**Picking a candidate from crystals of space group I4/mmm with a given minimum direct gap**

The question is which of 11 crystals of space group I4/mmm has a minimum direct gap of 3.9 eV, within 0.1 eV. The minimum direct gap is calculated with PBE+D3(BJ) in GPAW 26.7.0, one candidate at a time.

Previous calculations have already provided the formation energy of all candidates, as shown here:

```
candidate   formation energy (eV/atom)
Ca4SbI5                          −1.65
Cs2RbI3                          −1.79
Ca4AsI5                          −1.71
Ca2ZnN2                          −0.78
K2Na2Br2O                        −1.54
Cs2Na2Br2O                       −1.46
Ca4BiI5                          −1.61
Ca2ZnAs2                         −0.79
Na2Tl2Br2O                       −1.05
Ca4PI5                           −1.71
Rb2Na2Br2O                       −1.48
```

Earlier results for crystals of space group I4/mmm show that those with a higher formation energy mostly have a smaller minimum direct gap. That is a useful guide when choosing the next candidate. First up is Cs2Na2Br2O, with a minimum direct gap of 1.0 eV. The result is below the target, so I moved to a crystal with a lower formation energy, namely Ca4AsI5 (−1.71 eV/atom). That gives 1.9 eV. That is too low, so the next candidate should have a lower formation energy: Cs2RbI3, with −1.79 eV/atom. It gives 3.9 eV. So this crystal is the one, found after three runs.